**Selection among crystals of space group R32 by formation energy**

Here the aim was a formation energy of -3.7700 eV/atom, within 0.1000 eV/atom, among 10 crystals of space group R32. Each candidate was calculated in turn at the r2SCAN level in the unnamed code. The table below lists the known mean atomic mass of each candidate.

```
candidate	mean atomic mass (u)
SrSc2NbO6	37
TaMo2N3	69
YGaO3	41
Ta2WN3	98
YScO3	36
Sr3MgSi8	43
SrSc2SnO6	39
Ba6Ni5O15	52
Pd3Se2	95
GaInSe3	84
```

Guided by earlier results for crystals of space group R32, candidates were chosen on the basis that a higher mean atomic mass mostly goes with a higher formation energy among them.

Starting with SrSc2SnO6, we obtain a formation energy of -2.9389 eV/atom. With the value above the target, we turned to YScO3, whose mean atomic mass is lower at 36 u, giving -3.8081 eV/atom. The search among crystals stopped here, with the sought crystal identified after two runs.